## Volume per atom of WMo (Cmmm) as a function of biaxial strain in the (100) plane

For WMo (Cmmm), the biaxial strain in the (100) plane is varied until the volume per atom is within 0.04 Å³ of 15.80 Å³. The runs use PET-OMat-S in UPET 0.3.1. No runs can be made at settings other than -2, -1, 0, +1 and +2 %.

Starting at +2 %, the result is 16.40 Å³.

So far the result is too high. It is known that stretching a crystal usually gives it more volume. This points to +1 % as the next setting, and it gives 16.19 Å³.

The last two runs define a straight line that meets the target at about -0.9 %. Running at the nearest available setting, -1 %, gives 15.78 Å³.

This meets the target: at -1 %, the result is 15.78 Å³, after three runs in total.